The aim of this search is to identify, among 15 crystals of space group R3m, one whose elastic constant C33 equals 94.8 GPa to within 3.0 GPa. Each candidate was calculated individually with SevenNet at the SevenNet-l3i5+D3(BJ) level.

Each candidate's volume per atom is already known from earlier calculations, and the values are tabulated as follows.

```
candidate    volume per atom (Å³)
GaInSe2                     26.91
InBiPCl                     27.10
MoS2                        17.35
Mg2PBr                      25.98
Cd2AsI                      32.57
Cs2SnI3Cl3                  38.39
RbLiBrCl                    26.45
ZnCdSe2                     25.63
Mg4Cd3Se3S4                 25.02
Sb2Te2S                     28.05
BaSrSO                      23.89
ScInCdO4                    13.96
CdHgTeSe                    32.02
AlSbTeSe2                   24.89
KYI2F2                      27.26
```

Earlier results for crystals of space group R3m show that those with a larger volume per atom mostly have a lower elastic constant C33, and this trend was used to guide the choice of candidates.

Starting with InBiPCl, the calculated elastic constant C33 is 48.8 GPa.

Being below the target, this result points to a smaller volume per atom. BaSrSO, with 23.89 Å³, was therefore calculated next and gives 97.6 GPa.

This crystal is therefore the one sought, and the search ends here.